## How I found the strain along [010] under uniaxial stress for a chosen band gap in Ga3P2N (Cc)

I wanted to find the strain along [010] under uniaxial stress at which Ga3P2N (Cc) has a band gap of 0.965 eV, give or take 0.004 eV, and used PBE in Quantum ESPRESSO to get there. Keep in mind that I can only compute at -2.4, -1.6, -0.8 and 0 %.

I started at 0 % and got 0.905 eV.

A run at one limit of the range gave a value that is too low. The search can only move inward from there. Next comes -0.8 %, with a result of 0.935 eV.

From a linear estimate on the last two runs, the target should be at about -1.60 %. I went with -1.6 %, the nearest option, and it gives 0.964 eV.

That falls inside the tolerance, and the search took three runs in total.

If it helps, all the runs mentioned above are collected below, oldest first.

\begin{tabular}{lr}
\hline
strain (\%) & band gap (eV) \\
\hline
0 & 0.905 \\
-0.8 & 0.935 \\
-1.6 & 0.964 \\
\hline
\end{tabular}